**The ionisation energy of films that contain arsenic: a search for a set value**

We search among 12 films that contain arsenic for one with an ionisation energy of 5.477 eV. A difference of 0.060 eV is allowed. Each candidate is calculated in turn with LDA in Quantum ESPRESSO 7.5.

For each candidate, earlier calculations provide the band gap. The following table collects them.

| candidate | crystal structure | film | band gap (eV) |
|---|---|---|---|
| Hg2AsI(11-20) | R3m | 4.5 Å | 1.94 |
| NaYAsBr(11-20) | R3m | 16.5 Å | 1.46 |
| BaZn2As2(010) | Pnma | 8.4 Å | 0.68 |
| CdHgAsI(11-20) | R3m | 6.7 Å | 1.47 |
| Ga4SbAsP2(11-20) | – | 8 Å, As at the surface | 0.88 |
| GaInSbAs(11-20) | P3m1 | 4.3 Å | 1.33 |
| Ga3As2P(10-10) | – | 10 Å, P at the surface | 1.11 |
| In3As2N(11-20) | P3m1 | 6.0 Å | 0.32 |
| AlGaSbAs(11-20) | R3m | 4.1 Å | 1.41 |
| LiAsO3(11-20) | R-3 | 7.2 Å | 2.74 |
| AlGa4As3P2(11-20) | R3m | 7.8 Å | 0.95 |
| Al5AsP4(11-20) | R3m | 7.8 Å | 1.22 |

Among films that contain arsenic, a larger band gap mostly goes with a higher ionisation energy. Earlier results show this. It guides our choice.

We start with Hg2AsI(11-20). The result is 5.818 eV. This lies above the target. So we move to a smaller band gap. CdHgAsI(11-20) has 1.47 eV and gives 5.474 eV. It is within the tolerance, so the search ends with this crystal.